Finding the pressure at which MoP (WC type) reaches a target basal-plane Drude plasma energy

Which pressure gives MoP (WC type) a basal-plane Drude plasma energy of 5.339 eV, within 0.007 eV? Runs with PBEsol in the unnamed plane-wave code are carried out until this is settled. The setup permits calculations at 0, 2, 4 and 6 GPa, and no other values can be chosen.

At 2 GPa, the calculation yields 5.297 eV. Too low so far. To find out which way the value moves, we try 6 GPa and obtain 5.388 eV. A straight line through the last two runs reaches the target at about 3.8 GPa. The nearest available setting is 4 GPa, which gives 5.342 eV. This agrees with the target of 5.339 eV within the tolerance, which concludes the search after three runs.